### A screen of crystals of four elements by bulk modulus

Among 13 crystals of four elements, we look for one with a bulk modulus of 112.37 GPa, within 6.00 GPa, calculating each candidate separately with MACE-MPA-0+D3(BJ) in MACE. The volume per atom of each candidate is known from earlier calculations and is listed below.

```
candidate     structure  volume per atom (Å³)
Ga2In6Te3Se5         Pm                  30.5
MgZn3Cd2O6           Cm                  13.4
TaNb3N4O4            Cm                  13.9
Ca3Ag3As2P        P-62m                  20.3
LuAl2GaO6            R3                   9.9
ZrTiZn2O6          C2/m                  12.7
Na2BiSbO4            C2                  15.1
Al2GaAs2P            Cm                  21.9
W2MoSeS5             Cm                  18.1
ScZn2Al3O8           Cm                  10.4
Si3GeN4O2            P1                  12.4
Ti2Pt2SiGe          R3m                  17.0
Ga4CdSb4S           R3m                  28.1
```

Earlier results for crystals of four elements show that those with a larger volume per atom mostly have a lower bulk modulus. This guides the choice of candidates.

For Na2BiSbO4, the first candidate, the calculated bulk modulus is 47.93 GPa.

The value falls short of the target, so the next choice is LuAl2GaO6, whose volume per atom is smaller at 9.9 Å³. Its result is 200.29 GPa.

A linear estimate based on the last two results points to a volume per atom of about 12.9 Å³, and ZrTiZn2O6, the nearest remaining candidate at 12.7 Å³, yields 134.23 GPa.

A linear estimate from the last two results places the target near a volume per atom of 13.6 Å³. The closest remaining candidate is MgZn3Cd2O6 (13.4 Å³), which yields 115.52 GPa.

The result is close enough to 112.37 GPa, so this crystal is the one the search was looking for.